## Screening crystals of space group P-3m1 for volume per atom

To find which of 13 crystals of space group P-3m1 has a volume per atom of 28.94 Å³ within 0.50 Å³, candidates are calculated singly with PBE in the unnamed code. For each candidate, the mean atomic mass is known in advance:

```
candidate  mean atomic mass (u)
PtMo2Te2                  128.4
SiTe                       77.8
Zn3In4O                    83.9
Mg5CdS6                    35.5
In2As3                     90.9
Si3Bi2Te3                 110.6
Hf2B5                      58.7
Zr2Si3                     53.3
Lu2Se3                    117.4
BiS7                       54.2
Hf2SiO4                    64.2
Mg5Se2                     39.9
Sb2Se5                     91.2
```

Earlier data on crystals of space group P-3m1 show that the volume per atom is mostly larger where the mean atomic mass is higher. This holds for crystals of space group P-3m1 and directs the search.

A first calculation for Zr2Si3 yields 18.81 Å³.

The result falls short of the target. Sb2Se5, whose mean atomic mass is higher at 91.2 u, follows and gives 30.63 Å³.

By a straight line through the two latest results, the target lies near a mean atomic mass of 85.8 u. The nearest remaining candidate is Zn3In4O, with 83.9 u, which gives 20.11 Å³.

A straight line through the last two results puts the target at a mean atomic mass of about 90.0 u. In2As3 comes nearest among those left, at 90.9 u, and gives 28.96 Å³.

This is the crystal sought. The search took four runs.